## Tuning the density of ZrO2 (Pca2_1) by biaxial strain in the (001) plane

At which biaxial strain in the (001) plane does ZrO2 (Pca2_1) have a density of 5.99 g/cm³, to within 0.01 g/cm³? We address this with CHGNet 0.3.0 calculations in the chgnet package. The set of possible settings was limited to -3, -2, -1 and 0 %.

The first run, at 0 %, gives 5.78 g/cm³. The value obtained so far is too low. Since stretching a crystal usually lowers its density, the search moves to -1 %. This run gives 5.85 g/cm³. By a linear estimate, the target lies at roughly -3.0 %. The run is made at -3 %, the nearest available setting. It returns 5.99 g/cm³. The result is within the tolerance. No further runs are needed.